Using LAMMPS 22 Jul 2025 with LCBOP, we search for the biaxial strain in the (001) plane at which C (diamond) reaches a mean nearest-neighbour distance of 1.5351 Å, within 0.0006 Å. Calculations are available only at the following settings: -1.5, -1, -0.5 and 0 %.

At -0.5 %, the first calculation gives 1.5393 Å. The value so far is too high. Since stretching a crystal usually moves its atoms apart, the next setting should lie on the side this indicates, so we try -1.5 %. It gives 1.5309 Å.

Taking the last two runs and joining them with a straight line, we expect the target at roughly -1.00 %. The closest available setting, -1 %, gives 1.5350 Å. That is close enough to 1.5351 Å, and the search stops after three runs.

For reference, the runs described above are collected in the following table, in the order they were carried out.

```
strain (%)  mean nearest-neighbour distance (Å)
-0.5                                     1.5393
-1.5                                     1.5309
-1                                       1.5350
```